Search over pressure for a given band gap in Hf3GeO8 (Cmmm)

Calculations with PBEsol in VASP serve to determine the pressure at which Hf3GeO8 (Cmmm) reaches a band gap of 1.395 eV, within 0.005 eV. The accessible settings are limited to 0, 3, 6, 9 and 12 GPa, and no intermediate values can be run.

The search starts at 6 GPa, which gives 1.446 eV. This is too high, and one run does not show which way to go, so a second run is made at 12 GPa. It gives 1.489 eV. The last two runs, joined by a straight line, put the target near −1.1 GPa. 0 GPa is the closest available setting and gives 1.395 eV. Here the result falls within the tolerance, which concludes the search.